### Setting the density of La2CuO4 (I4/mmm) through the choice of strain along [001] under uniaxial stress

For La2CuO4 (I4/mmm), which strain along [001] under uniaxial stress brings the density to 7.33 g/cm³, within 0.01 g/cm³? Each trial is a PBEsol calculation in VASP 6.6.1. The available settings are -1, 0, +1 and +2 %. There are no runs at any other setting.

At 0 %, the result is 7.30 g/cm³. We know that stretching a crystal usually lowers its density. With the current value too low, that points to −1 %, and the run there gives 7.33 g/cm³. That is within the tolerance, so the search stops here.